Screening crystals that contain tantalum by formation energy

Among 9 crystals that contain tantalum, we search for one whose formation energy is −0.53 eV/atom within 0.10 eV/atom. The candidates are calculated one by one with r2SCAN, using the unnamed plane-wave code. For each candidate, the mean nearest-neighbour distance from earlier calculations is listed here.

| candidate | structure | mean nearest-neighbour distance (Å) |
|---|---|---|
| Ta6V7 | R-3m | 2.6252 |
| TiTaGe | I4/mmm | 2.6355 |
| HfTa6C7 | Immm | 2.2331 |
| Sr2HfTaO6 | P4/mmm | 2.1895 |
| TaNb3Se8 | Cmmm | 2.5423 |
| Ba2TaAlO6 | Fm-3m | 2.1487 |
| TaAlCoCu | P4mm | 2.5078 |
| TaNbMoC3 | I4mm | 2.1902 |
| Ta3Nb4VC2N6 | Cm | 2.1828 |

Among crystals that contain tantalum, a larger mean nearest-neighbour distance mostly goes with a higher formation energy, according to earlier results. This guided which candidate to try next.

1. Our first candidate, Sr2HfTaO6, gives a formation energy of −3.35 eV/atom.
2. The result is below the target. We therefore pick TiTaGe, whose mean nearest-neighbour distance is larger at 2.6355 Å, and obtain −0.52 eV/atom.

This is within the tolerance of the target value, so this crystal is the one we wanted and no further candidates need to be checked.